For TaNbN2 (P-6), the strain along [0001] under uniaxial stress is varied until the volume per atom lies within 0.01 Å³ of 11.80 Å³. The volume per atom at each setting is calculated with PBE in SIESTA. Runs are available only at 0, +1, +2 and +3 %.

Run 1 at 0 %: 11.60 Å³. The last result is too low. Given that stretching a crystal usually gives it more volume, the search continues with +1 %. The result there is 11.67 Å³. A linear estimate from the last two runs puts the target near +2.9 %. The closest setting available is +3 %, and it yields 11.80 Å³. The value falls inside the tolerance, and the search ends here.